At what pressure does Al3InAs4 (P-43m) reach a maximum zone-centre phonon frequency without LO shift of 377 cm⁻¹, to within 2 cm⁻¹? I run PBEsol calculations in VASP to answer that. I can run the calculations at 0, 1.5, 3 and 6 GPa and at no other settings.

The first result, at 1.5 GPa, is 369 cm⁻¹. The value is too low. With only one run I cannot tell the direction, so I try 0 GPa next and get 360 cm⁻¹. From the last two runs, a linear estimate gives about 2.8 GPa. The nearest available setting is 3 GPa, and there I get 377 cm⁻¹. That is within the tolerance, and the search stops here.

For reference, this table collects every run from the text above, in the order in which I ran them.

```
pressure (GPa)  max. phonon at Γ, no LO shift (cm⁻¹)
1.5                                              369
0                                                360
3                                                377
```